### Finding the biaxial strain in the (0001) plane that gives MoSeS (P-6m2) the wanted volume per atom

The question here is at which biaxial strain in the (0001) plane the volume per atom of MoSeS (P-6m2) reaches 18.92 Å³, within 0.04 Å³. We answer it with LDA calculations in GPAW. The available settings are 0, +1, +2 and +3 %, and no others can be run.

Our first run is at 0 %, with a result of 18.05 Å³.
Given that stretching a crystal usually gives it more volume, and with the last value too low, the search moves on to +2 %. That run gives 18.61 Å³.
A linear estimate based on the last two runs lands at about +3.1 %. The run at the nearest setting, +3 %, gives 18.90 Å³.
This falls inside the tolerance, so the search is finished.